The question is which biaxial strain in the (0001) plane brings the band gap of In2SeS (R3m) to 0.603 eV, within 0.020 eV. Calculations with SCAN in GPAW 26.7.0 answer it. All crystal structures come from an earlier relaxation with PBE+D3(BJ). The available settings are -0.75, 0, +0.75 and +1.5 %. No others can be run.

Starting at 0 % yields 0.752 eV. Too high. A probe at +1.5 % is needed to find the direction. It yields 0.471 eV. The linear estimate from the last two runs is about +0.80 %. The closest setting on offer is +0.75 %. The result is 0.612 eV. This is within the tolerance. The search ends.

Below is the full list of runs, from first to last.

| strain (%) | band gap (eV) |
|---|---|
| 0 | 0.752 |
| 1.5 | 0.471 |
| 0.75 | 0.612 |